Target: a density of 5.75 g/cm³ for AlGa3InN5 (Cm), within 0.01 g/cm³. The setting varied is strain along [100] under uniaxial stress, and the density is calculated with SevenNet-l3i5+D3(BJ) using SevenNet. Runs are available only at 0, +1, +2 and +3 %.

Starting at 0 % yields 5.81 g/cm³. Current result: too high. It is known that stretching a crystal usually lowers its density. That points to +2 %, which gives 5.75 g/cm³. This lies within tolerance of the target of 5.75 g/cm³, and the search ends after two runs.